On the biaxial strain in the (0001) plane required for a given volume per atom of CuAgCl2 (P3m1)

Which biaxial strain in the (0001) plane brings the volume per atom of CuAgCl2 (P3m1) to 24.20 Å³, within 0.04 Å³? Calculations with GFN1-xTB in tblite 0.8.0 can answer this. Runs are possible at 0, +1.2, +2.4 and +3.6 % and at no other settings.

At 0 %, the calculation gives 23.70 Å³.

Because stretching a crystal usually gives it more volume, and the current value is too low, the appropriate next step is +2.4 %. The run there gives 24.22 Å³.

The result is within the tolerance, which ends the search after two runs.

If one interpolates between the runs, a value of exactly 24.20 Å³ corresponds to about +2.31 %.